For Al4Bi2O9 (Pbam), we look for the biaxial strain in the (001) plane that gives an in-plane stress of 4.45 GPa, to within 0.50 GPa. Each run is a PBE calculation in CP2K. Only the settings -2, -1, +1 and +2 % are open to calculation, and no values in between can be tried.

At -2 %, the starting point, the result is -4.78 GPa. So far the value is too low. Physics gives a clear hint here: more stretching needs more tensile stress. Following that hint, we move to -1 % and obtain -2.30 GPa. Drawing a straight line through the last two results, we expect the target at roughly +1.7 %. We run at +2 %, the closest available setting, and obtain 4.26 GPa. That is close enough to the target of 4.45 GPa, so we stop.